Calculations with LDA in CP2K were made for one candidate after another, to find among 10 crystals that contain sulfur one with an effective hole mass of 2.137 mₑ within 0.020 mₑ.

The minimum direct gap of each candidate was known from earlier calculations and is listed in the table below.

```
candidate,structure,minimum direct gap (eV)
ZrSnSe2S2,P3m1,1.1
ZnCd7S8,P3m1,1.0
MgCd3HgS5,R3m,0.5
ScBi2SbS6,R3m,0.6
LaSF,P4/nmm,1.2
Ga4Te2SeS,Pm,0.6
MgPbS2,P3m1,1.5
Ga3InS4,P3m1,1.2
MgAlGa3CdS8,R3m,1.5
CsKS,half-Heusler,2.7
```

Earlier results for crystals that contain sulfur had shown that those with a larger minimum direct gap mostly had a larger effective hole mass. This guided the choice of candidates. The first candidate was MgCd3HgS5, with an effective hole mass of 0.225 mₑ. A result that low called for a larger minimum direct gap. The next candidate, CsKS, with a minimum direct gap of 2.7 eV, gave 2.136 mₑ. This was the crystal that had been looked for, and the search ended.